**The biaxial strain in the (001) plane at which Co2Ni3Si10 (I4/mmm) reaches the target density**

The aim is to find the biaxial strain in the (001) plane at which Co2Ni3Si10 (I4/mmm) has a density of 5.111 g/cm³, to within 0.005 g/cm³. Each run uses PBEsol in VASP. The accessible settings are limited to -2.25, -1.5, -0.75 and 0 %.

The search begins at -0.75 %, which gives 5.046 g/cm³. So far the result is too low. It is known that stretching a crystal usually lowers its density. The search therefore moves to -2.25 %, which gives 5.112 g/cm³. The target was 5.111 g/cm³. This result is within the tolerance, so no further run is needed. An interpolation between the runs places the exact value of 5.111 g/cm³ near -2.227 %.